Which of 12 films that contain tin has a maximum atomic spin moment of 2.7 μB, within 0.1 μB? The maximum atomic spin moment is calculated with r2SCAN in VASP for one candidate at a time. All structures had first been relaxed with PBEsol. The density of states near the Fermi level of each candidate is known from earlier calculations and is listed below.

| candidate | crystal structure | film | DOS within 0.2 eV of the Fermi level (states/eV per atom) |
|---|---|---|---|
| FeRu2Sn(110) | Heusler | 4.3 Å | 1.04 |
| FeSn2(101) | I4/mcm | 4.1 Å | 0.61 |
| VRh2Sn(100) | I4/mmm | 6.0 Å | 0.85 |
| CoSn(10-10) | P6/mmm | 10.5 Å | 0.62 |
| MnCu2Sn(001) | Cmcm | 8.6 Å | 0.36 |
| VGeSn(010) | Fdd2 | 4.5 Å | 0.65 |
| MnRh2Sn(110) | Heusler | 4.4 Å | 0.56 |
| MnNi2Sn(110) | Heusler | 6.3 Å | 0.46 |
| MnSn2(101) | I4/mcm | 10.3 Å | 0.58 |
| CaMnSn(100) | P4/nmm | 11.1 Å | 0.64 |
| Mn3Sn(0001) | P6_3/mmc | 6.4 Å | 0.91 |
| CoPdSn2(10-10) | P-3m1 | 3.4 Å | 0.62 |

Since earlier results for films that contain tin show a higher density of states near the Fermi level mostly going with a smaller maximum atomic spin moment, the candidates are chosen accordingly.

The search starts with CoPdSn2(10-10), which gives 1.6 μB.

The value falls short, so the choice falls on a lower density of states near the Fermi level: MnNi2Sn(110) (0.46 states/eV per atom) yields 4.0 μB.

On a straight line through the two latest results, the target lies near a density of states near the Fermi level of 0.55 states/eV per atom. Among the remaining candidates, MnRh2Sn(110) (0.56 states/eV per atom) is closest and yields 4.1 μB.

Here the rule of thumb fails: MnRh2Sn(110) moved the result away from the target, and the density of states near the Fermi level is clearly not all that counts. The search proceeds. Next, because the value is too high, comes FeSn2(101), whose density of states near the Fermi level of 0.61 states/eV per atom is higher. Its result is 2.7 μB.

Since this is within the tolerance of the target value, this crystal is the one that was looked for, found after four runs.